### Crystals of space group Cc selected by their formation energy

The aim is to find, among 10 crystals of space group Cc, a crystal with a formation energy of -0.4990 eV/atom, allowing 0.0800 eV/atom. Calculations with PBE in Quantum ESPRESSO are done for one candidate after another.

The table below lists the mean atomic mass of each candidate, which is already known.

```json
[
  {"candidate": "Al4As3P", "mean atomic mass (u)": 45},
  {"candidate": "GaIn2As3", "mean atomic mass (u)": 87},
  {"candidate": "GaIn2Sb3", "mean atomic mass (u)": 111},
  {"candidate": "TaSbO5", "mean atomic mass (u)": 55},
  {"candidate": "TiRuO3", "mean atomic mass (u)": 39},
  {"candidate": "ScAl3N4", "mean atomic mass (u)": 23},
  {"candidate": "InP3O9", "mean atomic mass (u)": 27},
  {"candidate": "AlInO3", "mean atomic mass (u)": 38},
  {"candidate": "GaIn2P3", "mean atomic mass (u)": 65},
  {"candidate": "GaIn2N3", "mean atomic mass (u)": 57}
]
```

Among crystals of space group Cc, a higher mean atomic mass has mostly gone together with a higher formation energy in earlier results, and the search makes use of this.

For GaIn2N3, the first candidate, the calculated formation energy is -0.0613 eV/atom. Being above the target, this result leads us to Al4As3P, which has a lower mean atomic mass of 45 u. The calculation returns -0.5213 eV/atom. The value for Al4As3P, -0.5213 eV/atom, lies close enough to -0.4990 eV/atom, which concludes the search after two runs.